### Search among crystals that contain aluminium for a given mean nearest-neighbour distance

Which of 13 crystals that contain aluminium has a mean nearest-neighbour distance of 2.6519 Å, within 0.0400 Å? The mean nearest-neighbour distance is calculated with r2SCAN+D3(BJ) in the unnamed plane-wave code, one candidate at a time.

The table gives the known mean atomic mass for every candidate.

```json
[
  {"candidate": "Ta2Al5Cu", "structure": "P4/mmm", "mean atomic mass (u)": 70},
  {"candidate": "AlInO3", "structure": "R32", "mean atomic mass (u)": 38},
  {"candidate": "Y3Ti3Al2C2", "structure": "P4mm", "mean atomic mass (u)": 49},
  {"candidate": "AlAgTe2", "structure": "P3m1", "mean atomic mass (u)": 98},
  {"candidate": "AlGa2In3P6", "structure": "C2", "mean atomic mass (u)": 58},
  {"candidate": "AlGa2P3", "structure": "P3m1", "mean atomic mass (u)": 43},
  {"candidate": "AlHO2", "structure": "Cmc2_1", "mean atomic mass (u)": 15},
  {"candidate": "LaYAl2O6", "structure": "R32", "mean atomic mass (u)": 38},
  {"candidate": "Al2GaAsP2", "structure": "Imm2", "mean atomic mass (u)": 43},
  {"candidate": "LaLuAl2O6", "structure": "P-3m1", "mean atomic mass (u)": 46},
  {"candidate": "GaAlP2", "structure": "R3m", "mean atomic mass (u)": 40},
  {"candidate": "Al2GaTl3TeSe5", "structure": "Cm", "mean atomic mass (u)": 105},
  {"candidate": "Al3B5N8", "structure": "P3m1", "mean atomic mass (u)": 15}
]
```

Guide for crystals that contain aluminium, from earlier results: a higher mean atomic mass mostly comes with a larger mean nearest-neighbour distance.

The first candidate is AlInO3. Its mean nearest-neighbour distance comes out at 1.9648 Å. Below the target. A higher mean atomic mass is tried with AlAgTe2 (98 u), which gives 2.7428 Å. The result exceeds the target, so the search moves to a lower mean atomic mass: AlGa2In3P6 (58 u) yields 2.4149 Å. That is too low, so a crystal with a higher mean atomic mass is next: Ta2Al5Cu, at 70 u. It gives 2.6762 Å. That matches the target of 2.6519 Å, so this is the crystal sought. The search ends after four runs.